## Setting the Fermi velocity of AlCu2Au (Heusler) through the pressure

The question here is at which pressure the Fermi velocity of AlCu2Au (Heusler) reaches 13.167 ×10⁵ m/s, within 0.008 ×10⁵ m/s. I answered it with r2SCAN calculations in the unnamed plane-wave code. I should say that runs are possible at 0, 2.5, 5 and 7.5 GPa and at nothing in between.

The first setting tried was 0 GPa, and it gave 13.064 ×10⁵ m/s. The first run was at one end of the available settings, and its result came out too low. That leaves only the settings on one side, so the next run used 5 GPa, which gives 13.169 ×10⁵ m/s. That meets the target within the tolerance, so there was no need to go further. In all, the search used two runs. Between the runs, an interpolation puts exactly 13.167 ×10⁵ m/s at about 4.90 GPa.